Calculations with PBE in VASP 6.6.1 are carried out at several values of the biaxial strain in the (0001) plane until the density of GaInP2 (P3m1) lies within 0.01 g/cm³ of 4.44 g/cm³. The available runs are limited to the settings -1.6, -0.8, 0, +0.8 and +1.6 %.

A first run at 0 % gives 4.33 g/cm³. The search has so far produced a value that is too low. Because stretching a crystal usually lowers its density, it proceeds to -1.6 %, where the result is 4.44 g/cm³. That result lies within the tolerance, and the search is complete.